Screening crystals that contain tantalum for a target minimum direct gap

This section searches 11 crystals that contain tantalum for one with a minimum direct gap of 2.44 eV, within 0.07 eV, calculating one candidate at a time with BLYP in SIESTA. Structural relaxation preceded the calculations and was done with PBEsol. For each candidate, the table gives the known mean atomic mass.

```
candidate  structure  mean atomic mass (u)
YTaO4           P2/c                  55.6
TaAlO4       P-42_1m                  45.3
LaTaO4         P-4m2                  64.0
TaNO          P2_1/c                  70.3
Na2TaNbO6         Pm                  41.6
Li2TaNbO6       Pmm2                  38.4
TaAlO4         P-4m2                  45.3
LaScTa2O8         Cm                  56.1
TaVO5           P2/m                  44.6
K2TaNbO6          Pm                  44.8
Rb2TaNbO6         Pm                  54.1
```

Among crystals that contain tantalum, a higher mean atomic mass has mostly gone with a larger minimum direct gap in earlier results, and the search uses this as a guide. A first calculation, for Li2TaNbO6, yields a minimum direct gap of 1.93 eV. This is too low, so a crystal with a higher mean atomic mass comes next: K2TaNbO6, whose mean atomic mass is 44.8 u. It gives 2.13 eV. According to a straight line through the last two results, the target corresponds to a mean atomic mass near 54.7 u. Rb2TaNbO6, whose mean atomic mass of 54.1 u is closest among those left, yields 2.46 eV. The target of 2.44 eV is met within the tolerance by this crystal, and no further candidates are needed.